### The pressure that gives TaPtIrW (Pmm2) a chosen density

At which pressure does the density of TaPtIrW (Pmm2) come to 21.084 g/cm³, within 0.050 g/cm³? Calculations with PBEsol in VASP answer this. Only the settings 0, 4, 8 and 12 GPa are available for this search.

The first run, at 0 GPa, gives 20.444 g/cm³. The current value is too low. It is known that pressure raises the density. This points the search to 8 GPa, and the run there gives 20.937 g/cm³.

A straight line through the two latest results meets the target near 10.4 GPa. The closest available setting is 12 GPa, which gives 21.169 g/cm³. Between the neighbouring settings 8 GPa and 12 GPa the result passes 21.084 g/cm³, yet neither setting reaches the tolerance. The search reports 12 GPa as the closest, with 21.169 g/cm³, and estimates from a straight line that the target lies at about 10.5 GPa.

All runs appear below in the sequence in which they were carried out.

```
pressure (GPa)  density (g/cm³)
0                        20.444
8                        20.937
12                       21.169
```